**Pressure and the lattice parameter a of CdSnO2 (P4/nmm)**

For CdSnO2 (P4/nmm), we look for the pressure at which the lattice parameter a equals 4.068 Å within a tolerance of 0.005 Å. The answer is found by running r2SCAN calculations in VASP at several settings. Runs can be carried out at 0, 1.5, 3, 4.5 and 6 GPa and at no other settings.

A first calculation at 0 GPa returns 4.116 Å.
The value so far was too high, and since pressure usually shortens the lattice parameters, the search moved to 3 GPa, which gave 4.065 Å.
That result lies close enough to the target of 4.068 Å, and no further runs were needed.